**Finding a crystal with the wanted ionisation energy among films that contain silicon**

Which of 12 films that contain silicon has an ionisation energy of 5.706 eV, within 0.090 eV? We calculate the ionisation energy one candidate at a time with r2SCAN in the unnamed code.

For each candidate, the band gap from earlier calculations is as follows.

```
candidate       crystal structure              film  band gap (eV)
Rb2SiI5Br(100)               I4mm            11.8 Å           0.73
Ag2SiSe3(010)              Cmc2_1            10.8 Å           1.44
CdSiN2(010)                Pna2_1             6.7 Å           1.77
Mg4SiGe(101)               P4/mmm            10.9 Å           0.73
Cu2SiS3(100)               Cmc2_1            16.2 Å           1.75
LiSiNO(100)                Pca2_1            10.5 Å           4.14
Si3Ge(100)                     C2   6.7 Å, H-capped           0.91
Si2Sn(101)               I4_1/amd  12.0 Å, H-capped           0.76
Si2GeSn(11-20)                R3m   8.1 Å, H-capped           1.33
SnGeSiC(11-20)                R3m             7.5 Å           0.34
MgSiP2(110)                 I-42d            12.2 Å           1.40
Mg2Si(311)           antifluorite            11.4 Å           0.19
```

To pick the next candidate, it helps that in earlier results for films that contain silicon, those with a larger band gap mostly had a higher ionisation energy.

We start with Ag2SiSe3(010), which gives an ionisation energy of 5.541 eV. Below the target. Cu2SiS3(100) has a larger band gap, 1.75 eV, and gives 5.201 eV. The result for Cu2SiS3(100) moved away from the target, against the rule of thumb, so the band gap is clearly not all that counts. We carry on with the search. Since the value is too low, we pick a candidate with a larger band gap. That is CdSiN2(010), at 1.77 eV, which yields 5.746 eV. This crystal meets the requirement, which finishes the search after three runs.